We seek the biaxial strain in the (0001) plane at which the mean nearest-neighbour distance of ZnCd2HgS4 (P3m1) reaches 2.466 Å within 0.001 Å, using calculations with PBE+D3(BJ) in CP2K. Computations were restricted to -1.6, -0.8, 0, +0.8 and +1.6 %.

We start at 0 %, which gives 2.471 Å. The current value is too high, and stretching a crystal usually moves its atoms apart. Accordingly, -1.6 % is tried next and yields 2.458 Å. A linear estimate from the last two runs puts the target at about -0.62 %. The nearest setting available is -0.8 %, which gives 2.464 Å. The target of 2.466 Å falls between the results for -0.8 % and 0 %, two adjacent settings, and no available setting reaches it within tolerance. The closest run is -0.8 %, giving 2.464 Å. Straight-line interpolation puts the target at roughly -0.57 %.